Which of 10 crystals that contain indium has a band gap of 2.468 eV, within 0.090 eV? We calculate the band gap one candidate at a time with vdW-DF-cx in SIESTA 5.4.2. All structures had been relaxed with PBEsol before these calculations.

We list the known mean atomic mass for each candidate here.

\begin{tabular}{lrr}
\hline
candidate & structure & mean atomic mass (u) \\
\hline
Ga4InSb4P & R3m & 91.17 \\
AlInO3 & R3c & 37.96 \\
InPt5P & P4/mmm & 160.17 \\
AlIn3O6 & R3 & 46.74 \\
InN & wurtzite & 64.41 \\
In3Ag2 & P-3m1 & 112.04 \\
InGe & NiAs type & 93.72 \\
InAsO4 & P3\_121 & 42.29 \\
Al4GaIn7N12 & P3m1 & 47.89 \\
AlIn4As3P2 & I-4m2 & 77.30 \\
\hline
\end{tabular}

For crystals that contain indium, earlier results suggest that the band gap is mostly smaller where the mean atomic mass is higher, and the search follows this trend.

We start with Ga4InSb4P, which gives 0.000 eV. The value is too low, and InAsO4, having a lower mean atomic mass of 42.29 u, is therefore examined. It gives 2.369 eV. The last two results point, on a straight line, to a mean atomic mass of about 40.25 u. The nearest remaining crystal is AlInO3, with 37.96 u, giving 2.437 eV. This is the crystal we were after, which completes the search.